Here the search runs over 10 single layers. The aim is an electron affinity of 4.53 eV, within 0.05 eV, and each candidate is calculated separately with vdW-DF2 in SIESTA. The crystal structures had been relaxed beforehand with another method, PBEsol. The following table gives, for each candidate, the band gap obtained in earlier calculations.

```
candidate  band gap (eV)
As2S3                2.0
Zr3HfS12             1.2
CrBr3                1.8
ZrHf3S12             1.2
ZrS3                 1.2
ZrHfS6               1.2
As2O3                4.3
HfS3                 1.2
CrI3                 1.3
As2Se3               1.4
```

In earlier results for single layers, the crystals whose band gap is larger mostly have an electron affinity that is smaller. This trend guides the choice. First we calculate Zr3HfS12, which gives 5.07 eV. To bring the value down, we move to a larger band gap and take CrBr3, at 1.8 eV. The calculation gives 4.55 eV. The result meets the target of 4.53 eV within the tolerance, and this crystal is the one sought.